Search for the biaxial strain in the (010) plane that yields a specified mean nearest-neighbour distance in Al8Cu3Ru (C222)

The question addressed here is which biaxial strain in the (010) plane yields a mean nearest-neighbour distance of 2.518 Å for Al8Cu3Ru (C222), within 0.001 Å. It is answered by LDA calculations in VASP. The set of settings for which runs are possible is limited to -1, 0, +1 and +2 %.

The search is started at -1 %, which yields 2.490 Å. The last value was found to be too low. This points to the side of +1 %, because stretching a crystal usually moves its atoms apart, and a value of 2.509 Å was obtained with that setting. The straight line through the two latest values crosses the target at roughly +1.9 %. Accordingly, +2 % is chosen as the nearest available setting, and 2.518 Å is obtained. This result meets the target within the tolerance. The search was accordingly concluded, three runs having been made in all.